A screen of crystals that contain aluminium for a chosen maximum zone-centre phonon frequency without LO shift

Using UPET with PET-OMAD-S, we calculate the maximum zone-centre phonon frequency without LO shift of 11 crystals that contain aluminium one at a time, until one reaches 444.4 cm⁻¹ within 10.0 cm⁻¹. From earlier calculations, the mean nearest-neighbour distance of every candidate is already known:

```
candidate          mean nearest-neighbour distance (Å)
TaNbAl6 (C2/m)                                    2.70
ZrNb3Al2C2 (P3m1)                                 2.36
NbAlC2 (P-6m2)                                    2.19
Hf3TiAlSi3 (Pm)                                   2.55
Al4SbAs3 (P-43m)                                  2.50
Al6AsP5 (C222)                                    2.38
AlGa4N5 (R3m)                                     1.93
AlIn4Sb5 (I-4m2)                                  2.78
Al2InAsN2 (Imm2)                                  2.05
AlPtW6 (Pm-3)                                     2.53
Al5AuW2 (P4/mmm)                                  2.73
```

Among crystals that contain aluminium, a larger mean nearest-neighbour distance has mostly gone with a lower maximum zone-centre phonon frequency without LO shift in earlier results, and the search uses this as a guide.

1. First up is Al4SbAs3: 375.4 cm⁻¹.
2. Too low. Moving to a smaller mean nearest-neighbour distance, we try Al6AsP5 (2.38 Å) and get 437.6 cm⁻¹.

Here the search ends, since this is the crystal that was looked for.